This search looks for the biaxial strain in the (001) plane that brings the density of Mg2C3 (Pnnm) to 2.13 g/cm³ (tolerance 0.01 g/cm³). Calculations use vdW-DF in SIESTA 5.4.2. The available settings are limited to -3.6, -2.4, -1.2 and 0 %, and the answer must be sought among these.

At -1.2 % the first run comes out at 2.15 g/cm³.

With the value too high and knowing that stretching a crystal usually lowers its density, we step over to 0 %. That run gives 2.12 g/cm³. This falls within the tolerance of the target, and the search ends after two runs.